### Tuning the mean nearest-neighbour distance of NbMoN2 (P-6m2) by thickness of a film with (11-20) faces

Runs with PBEsol in Quantum ESPRESSO determine at which thickness of a film with (11-20) faces the mean nearest-neighbour distance of NbMoN2 (P-6m2) comes to 2.0863 Å, within 0.0030 Å. The settings open to calculation are 4.4, 5.9, 7.3 and 8.8 Å, and no others.

A first run at 5.9 Å yields 2.0636 Å.

Too low. With one run the direction is unknown, so a second run is made at 4.4 Å: 2.0159 Å.

The last step went the wrong way. On the other side, 7.3 Å gives 2.0768 Å.

The step moved toward the target but fell short. At 8.8 Å the result is 2.0850 Å.

This is within the tolerance. The search is complete after four runs.

The table below gives every run in order of execution.

| thickness (Å) | mean nearest-neighbour distance (Å) |
|---|---|
| 5.9 | 2.0636 |
| 4.4 | 2.0159 |
| 7.3 | 2.0768 |
| 8.8 | 2.0850 |